The target is a work function of 4.61 eV, with a tolerance of 0.05 eV. We compute candidates from 10 films that contain antimony one after the other, using PBEsol in Quantum ESPRESSO 7.5.

Earlier calculations give the mean nearest-neighbour distance for every candidate, as the following table shows.

```
candidate          crystal structure    film  mean nearest-neighbour distance (Å)
CoSbS(100)                    Pmn2_1   5.4 Å                                 2.20
CaHgSb(10-10)                  P-62m  20.7 Å                                 3.03
SrAl2InSb(11-20)                P3m1   6.8 Å                                 2.88
ZrHfRu2Sb2(11-20)                R3m   8.8 Å                                 2.60
InPt4Sb(010)                    C2/m   5.9 Å                                 2.62
AuSb2(001)                      Pa-3  13.3 Å                                 2.73
PdSb2(001)                      Pa-3   9.7 Å                                 2.63
NiCuSb2(11-20)                 P-3m1   8.1 Å                                 2.50
B5Sb2AsP2(11-20)                 R3m   5.2 Å                                 1.99
MnSb(10-10)                NiAs type  13.8 Å                                 2.67
```

Among films that contain antimony, a larger mean nearest-neighbour distance has mostly gone together with a smaller work function in earlier results, and the search makes use of this.

We begin with B5Sb2AsP2(11-20) and find 5.28 eV. Too high. Next comes NiCuSb2(11-20), with a larger mean nearest-neighbour distance of 2.50 Å. We obtain 4.58 eV. The calculation for NiCuSb2(11-20) gives 4.58 eV, which lies within the tolerance. The search ends after two runs.